The goal is to find the share of Si replaced by Ge that gives SiC (zinc blende) a shear modulus of 146.2 GPa, within 2.0 GPa. Calculations with PBE in GPAW are used for this. We were limited to runs at 0, 25, 50, 75 and 100 %.

At 50 %, the first run gives 163.3 GPa. This value is too high. One run does not show which way to go. So a second run is made at 100 %. It gives 146.1 GPa. This result is within the tolerance of the target. The search ends here. Interpolation between the runs suggests that 146.2 GPa is reached exactly at about 99.7 %.